### Search over the strain along [001] under uniaxial stress for a target transverse strain of SiPCl (Cc)

The strain along [001] under uniaxial stress at which the transverse strain of SiPCl (Cc) reaches 0.26 %, within 0.02 %, is sought by calculations with r2SCAN+D3(BJ) in VASP. Calculations are available for -1.6, -0.8, +0.8 and +1.6 % only.

A first run at +0.8 % gives −0.11 %. It is known that a crystal that is stretched in one direction usually shrinks across it. As the current value is too low, −0.8 % is run next and gives 0.13 %. From the last two runs, a straight line suggests about −1.67 %. The closest setting available is −1.6 %, which yields 0.25 %. The target is thus met within the tolerance after three runs.